We sought which of 11 crystals that contain oxygen has a band gap of 0.58 eV, within 0.10 eV, calculating the band gap one candidate at a time with PBEsol in Quantum ESPRESSO. The mean nearest-neighbour distance of each candidate is known from earlier calculations and is listed in the following table.

```
candidate     structure  mean nearest-neighbour distance (Å)
Ba2NbGaO6        P4/mmm                                2.135
PbTiO3             P4mm                                1.991
HfCdSeO2         P4/mmm                                2.316
Ba2HfNbO6        P4/mmm                                2.216
VMnCuO4            Cmcm                                1.819
AlGaIn2O4         P-3m1                                2.038
SnSb2O6           P-31m                                2.069
Rb2O       antifluorite                                2.896
ZrGeO4           P4/nbm                                1.861
Si2SnO6              C2                                1.659
Zr4Al2CO          P-3m1                                2.437
```

The choice among the candidates is guided by earlier results for crystals that contain oxygen, in which a larger mean nearest-neighbour distance mostly came with a smaller band gap. The first candidate is HfCdSeO2, with a calculated band gap of 0.00 eV. With the result below the target, we turned to Ba2NbGaO6, whose mean nearest-neighbour distance of 2.135 Å is smaller, and found 0.59 eV. The search therefore ends with this crystal, which is the one that was sought.